# Search over thickness of a film with (110) faces for a target mean nearest-neighbour distance of AlN (zinc blende)

Using UPET 0.3.1 with PET-OMAD-S, we change the thickness of a film with (110) faces for AlN (zinc blende) until its mean nearest-neighbour distance lies within 0.0020 Å of 1.8559 Å. The available settings are 6.2, 7.7, 9.3 and 10.8 Å, and no others.

The run at 7.7 Å comes first and returns 1.8435 Å.

Since one run cannot tell which way raises the value, the next run is at 10.8 Å, giving 1.8559 Å. The result is close enough to 1.8559 Å, and the search ends here.